### Selecting one of the crystals of space group P-3m1 by minimum direct gap

The aim was to find, among 16 crystals of space group P-3m1, one whose minimum direct gap is 3.8 eV to within 0.1 eV. I used LDA in GPAW and calculated one candidate at a time.

Values of the formation energy from earlier calculations are available for all candidates. They are listed here.

| candidate | formation energy (eV/atom) |
|---|---|
| Al2SeS | −0.8124 |
| Hf3Se2S4 | −1.5798 |
| Ba2SnS3 | −1.6099 |
| Mg2ZnO3 | −2.5694 |
| SiGe | 0.0268 |
| Na3TaSb2O9 | −2.2159 |
| LaYAl2O6 | −3.4895 |
| Mg2SnS3 | −1.1876 |
| In2Ge2O5 | −1.3240 |
| Sc2GaN3 | −1.6442 |
| Ga2Ge2O5 | −1.4586 |
| K3TaSb2O9 | −2.2988 |
| SrMg2As2 | −0.9970 |
| Sc2InN3 | −1.5160 |
| MgPb2Se3 | −0.7419 |
| Ga2SeS | −0.6279 |

I relied on a trend seen in earlier results for crystals of space group P-3m1: where the formation energy is higher, the minimum direct gap mostly falls.

The first candidate is In2Ge2O5, and its minimum direct gap comes out as 0.4 eV. Too low, so I looked for a lower formation energy and took LaYAl2O6 (−3.4895 eV/atom). The result is 3.8 eV. This crystal meets the target of 3.8 eV, and I ended the search here.